## Strain along [100] under uniaxial stress and the transverse strain of BaMoO4 (I4_1/a)

The question addressed here is at which strain along [100] under uniaxial stress the transverse strain of BaMoO4 (I4_1/a) comes to -1.2 %, allowing a deviation of 0.1 %. Calculations with PBEsol, run in VASP, are used to answer it. The settings available for runs are -3, -1.5, +1.5 and +3 %, and each run uses exactly one of them.

The initial run is made at -1.5 % and gives 0.6 %. The value so far was too high, and since a crystal that is stretched in one direction usually shrinks across it, the search moved to +3 %, which gave -1.2 %. As this lies within the tolerance of the target, the search ended at this point.